To find a crystal with a Debye temperature of 342 K, within 10 K, among 14 crystals of space group Cm that contain oxygen, the candidates are calculated successively with MACE-MPA-0 in MACE.

The table below lists the mean nearest-neighbour distance of each candidate, taken from earlier calculations.

```
candidate	mean nearest-neighbour distance (Å)
LaTa2AlO8	1.9326
MnSiCO	1.8750
Sc2SiGeO7	1.7639
ZrSi4Ge2SnO16	1.8496
KZrTiBiO6	2.0318
Lu2TiNbO7	1.9596
K3TaNb2O9	2.0965
Zr2SnPb3O9	2.1373
LaLuTaAsO8	1.9590
Mg2Zn5CdO8	2.0080
Zn6TeSO4	2.0969
Al4B2O	1.8468
In2SiGeO7	1.7740
La4S5O	2.6821
```

For crystals of space group Cm that contain oxygen, earlier results suggest that a larger mean nearest-neighbour distance usually accompanies a lower Debye temperature, and the candidates are chosen with this in mind.

1. For La4S5O, the first candidate, the calculation yields 241 K.
2. The result lies below the target. A candidate with a smaller mean nearest-neighbour distance is therefore selected, namely Zr2SnPb3O9, at 2.1373 Å, and its calculation yields 335 K.

The result matches the target of 342 K, so this crystal is the one sought.